Volume per atom among crystals that contain ruthenium

Among 12 crystals that contain ruthenium, one is sought whose volume per atom equals 12.255 Å³, to within 0.100 Å³. Candidates are calculated one after another with SevenNet-0, using SevenNet. For all candidates, the mean atomic mass is available beforehand and appears in the table that follows.

| candidate | structure | mean atomic mass (u) |
|---|---|---|
| RuGePb2O6 | I4/m | 68 |
| CaRuO3 | cubic perovskite | 38 |
| CoCuPtRu | P4mm | 105 |
| KLaRu2O6 | P4/mmm | 48 |
| Zn5Co3Ru2 | P-6m2 | 71 |
| TiTaRu2 | Heusler | 108 |
| TiRu2MoSi2 | Pmc2_1 | 67 |
| ScGa2Ru | Heusler | 71 |
| Ru6WMo | P-6m2 | 111 |
| IrRu | R-3m | 147 |
| NiRu5 | P-6m2 | 94 |
| LuRu3C | Pm-3m | 98 |

The choice of candidates rests on earlier findings for crystals that contain ruthenium, according to which their mean atomic masses and volumes per atom mostly increase together.

The initial candidate, Ru6WMo, gives a value of 14.409 Å³. The value lies above the target. The next candidate is therefore KLaRu2O6, with a lower mean atomic mass of 48 u, and its calculation yields 12.583 Å³. This result is too high, so a crystal with a lower mean atomic mass is taken next: CaRuO3, whose mean atomic mass is 38 u. It gives 12.173 Å³. The value lies within the tolerance of the target, and the crystal sought has been identified after three runs.